### Finding the thickness of a film with (001) faces that gives MgZnO2 (I4_1/amd) the wanted electron affinity

The task here is to find the thickness of a film with (001) faces at which MgZnO2 (I4_1/amd) has an electron affinity of 2.604 eV, allowing 0.010 eV either way. The calculations use r2SCAN in VASP 6.6.1. For this question, I am limited to 4.3, 6.4, 8.5 and 10.6 Å.

I start with a run at 8.5 Å and obtain 2.670 eV. The value is too high. With only one run I cannot tell in which direction to move, so I try 6.4 Å next and obtain 2.734 eV. The value moved away from the target. Going the other way, to 10.6 Å, I get 2.609 eV. With this I have reached 2.604 eV within the tolerance, after three runs in all.